At what strain along [010] under uniaxial stress does the uniaxial stress of TiWO5 (Pmm2) reach 3.249 GPa, within 0.300 GPa? Calculations with PET-OMAD-S in UPET 0.3.1 are used to answer this. Only the settings -1.6, -0.8, +0.8 and +1.6 % may be used for the runs.

The first calculation, at +0.8 %, yields 1.575 GPa. It is known that more stretching needs more tensile stress. With the current value too low, the appropriate next setting is therefore +1.6 %, giving 3.321 GPa. This falls within the tolerance of the target, so the search ends. Interpolated between the calculated points, a value of exactly 3.249 GPa lies at about +1.567 %.